We searched for the biaxial strain in the (0001) plane that gave Zn5Hg3S8 (P3m1) a density of 5.414 g/cm³, within 0.010 g/cm³. The calculations used AM05 in SIESTA. The available settings were 0, +1, +2 and +3 %. No others could be used.

First we tried 0 %. That gave 5.616 g/cm³. We had a value that was too high. The physics was clear: stretching a crystal usually lowers its density. So +1 % came next. Its result was 5.548 g/cm³.

Fitting a straight line to the last two points gave about +3.0 %. At +3 %, the nearest available setting, the value was 5.414 g/cm³. That fell within the tolerance. No further run was needed.